We have 9 crystals with the fcc structure and want one whose linear thermal expansion coefficient at 300 K is 13.1 ×10⁻⁶/K, give or take 0.3 ×10⁻⁶/K. The linear thermal expansion coefficient at 300 K is calculated with UPET 0.3.1 at the PET-OMAD-S level, one crystal at a time.

Earlier calculations provide the following values of the shear modulus for the candidates.

```
candidate  shear modulus (GPa)
Cu                        51.6
Re                       146.7
Ag                        40.3
Al                        37.2
Mn                        79.5
Au                        17.3
Fe                       197.7
Sr                         6.4
Y                         23.2
```

Among crystals with the fcc structure, a higher shear modulus has mostly gone with a smaller linear thermal expansion coefficient at 300 K in earlier results, and this helps us decide what to try next.

First, Cu: the calculation gives 15.7 ×10⁻⁶/K.

That is too high, so we pick a crystal with a higher shear modulus: Mn, whose shear modulus is 79.5 GPa. It gives 13.0 ×10⁻⁶/K.

The result is near enough to 13.1 ×10⁻⁶/K, and this crystal is the one we wanted.